Here's a search for the pressure at which AlBPN (P3m1) has a lattice parameter a of 3.1111 Å (tolerance 0.0020 Å). All runs are PBEsol, done in Quantum ESPRESSO. Only 0, 2, 4 and 8 GPa are available as settings for the runs, so intermediate values can't be checked directly.

At 4 GPa, the first calculation comes out at 3.1313 Å. The current value is too high, and pressure usually shortens the lattice parameters. That makes 8 GPa the sensible next step. It gave 3.1099 Å. That sits within the tolerance of the target, so no further runs are needed. Total: two runs. For exactly 3.1111 Å, interpolation between runs gives a setting of about 7.78 GPa.